Searching films with (010) faces that contain oxygen for a target electron affinity

We look among 9 films with (010) faces that contain oxygen for one with an electron affinity of 5.274 eV, to within 0.100 eV. Each candidate is calculated separately with LDA in GPAW. Before these calculations, all structures had been relaxed with PBE. The band gaps of the candidates, known from earlier calculations, are as follows:

| candidate | crystal structure | film | band gap (eV) |
|---|---|---|---|
| ZrO2(010) | – | 10 Å, O at the surface | 3.043 |
| HfO2(010) | Pca2_1 | 5.1 Å | 3.333 |
| Pb2O3(010) | P2_1/c | 5.8 Å | 1.203 |
| ZrHfO4(010) | P2_1/m | 5.4 Å | 2.933 |
| GeSnO4(010) | Cmmm | 13.3 Å | 0.726 |
| SnSiO4(010) | Cmmm | 6.5 Å | 1.430 |
| Si2P2O(010) | Cmc2_1 | 12.7 Å | 0.993 |
| Zr2SO3(010) | – | 10 Å, S at the surface | 2.087 |
| Si2N2O(010) | Cmc2_1 | 11.1 Å | 3.069 |

For films with (010) faces that contain oxygen, previous results indicate that the electron affinity mostly falls as the band gap rises: a larger band gap tends to mean a smaller electron affinity. The choice of candidate follows this trend. First up is ZrHfO4(010), with a calculated electron affinity of 2.955 eV. The result falls short, so we pick Si2P2O(010), with a smaller band gap of 0.993 eV. Its result is 4.216 eV. To bring the value up toward the target, we try a smaller band gap. GeSnO4(010), at 0.726 eV, gives 7.052 eV. Result of the search: no match. The values computed so far, read against the search rule, place the required band gap between 0.726 eV and 0.993 eV. None of the candidates we have not yet tried lies in that range. The value for Si2P2O(010), 4.216 eV, was the closest.